Wanted is the strain along [001] under uniaxial stress at which the mean nearest-neighbour distance of TiSi (Cmmm) comes to 2.629 Å, give or take 0.002 Å. The answer comes from calculations with PBE in GPAW. Runs are possible only at -3.6, -2.4, -1.2 and 0 %.

The search starts at 0 %. The result is 2.636 Å. So far the value is too high. It is known that stretching a crystal usually moves its atoms apart. This points to -2.4 % as the next setting. The result is 2.614 Å.

By a straight line through the last two results, the target lies at about -0.8 %. The nearest setting available is -1.2 %. There the result is 2.625 Å. The results for -1.2 % and 0 % lie on either side of 2.629 Å. These are neighbouring settings. Neither falls within the tolerance. The closer result comes from -1.2 %: 2.625 Å. A straight line between them would reach 2.629 Å near -0.8 %.